This experiment searches 10 crystals that contain chlorine for a band gap of 2.76 eV, with a tolerance of 0.30 eV. The band gap of each candidate is obtained separately with G0W0@PBE in VASP. The structures used here come from an earlier relaxation carried out with r2SCAN+D3(BJ).

The mean atomic mass of each candidate is already known and is listed below.

| candidate | mean atomic mass (u) |
|---|---|
| SnCl4 (P2/c) | 52 |
| Hg2ICl (I4mm) | 141 |
| LiCl (CsCl type) | 21 |
| LiCl (rock salt) | 21 |
| HCl (Cmc2_1) | 18 |
| ZrCl4 (P2/c) | 47 |
| NbS2Cl2 (C2/m) | 46 |
| BeCl2 (Ibam) | 27 |
| CdCl2 (R-3m) | 61 |
| LiCl (zinc blende) | 21 |

Among crystals that contain chlorine, earlier calculations indicate that a higher mean atomic mass usually goes with a smaller band gap, and the search is guided accordingly.

ZrCl4 is calculated first, giving a band gap of 5.92 eV. The result exceeds the target. The next candidate therefore has a higher mean atomic mass: CdCl2 (61 u), which gives 5.39 eV. Joining the two latest results by a straight line places the target near a mean atomic mass of 130 u. Hg2ICl, with 141 u, is the nearest remaining candidate and yields 2.82 eV. The result matches the target of 2.76 eV, so this crystal is the one looked for, found after three runs.